Screening crystals of space group P-6m2 for a target density

We look among 13 crystals of space group P-6m2 for one with a density of 11.042 g/cm³, within 0.300 g/cm³. The candidates are calculated one after the other with MACE-MPA-0, using MACE.

The table below gives the mean atomic mass of each candidate, which is known in advance.

| candidate | mean atomic mass (u) |
|---|---|
| TaNbCo4 | 85 |
| HfVN2 | 64 |
| NiAuSn2 | 123 |
| TiNb3C2N2 | 47 |
| Al6SiGe | 33 |
| Nb2P3 | 56 |
| Ta6AlSiC4 | 99 |
| Ni2TeSe | 81 |
| Nb4VC2N3 | 49 |
| CoIrRu2 | 113 |
| NbRu6Mo | 99 |
| YCo4Ni | 64 |
| InCuSn2 | 104 |

For crystals of space group P-6m2, previous results indicate that the density is mostly higher where the mean atomic mass is higher. The search makes use of this when choosing the next crystal. Starting with HfVN2, we obtain a density of 10.505 g/cm³. As the result lies below the target, the next choice is Ni2TeSe, with a higher mean atomic mass of 81 u. It gives 7.795 g/cm³. Contrary to the rule of thumb, Ni2TeSe takes us further from the target. Clearly mean atomic mass is not the only factor, and we continue. Since the value falls short of the target, the next candidate should have a higher mean atomic mass. This is CoIrRu2, at 113 u, which yields 14.036 g/cm³. Since the value exceeds the target, the next candidate should have a lower mean atomic mass. This is TaNbCo4, at 85 u, which yields 11.010 g/cm³. Since this agrees with 11.042 g/cm³, the crystal sought has been found, after four runs.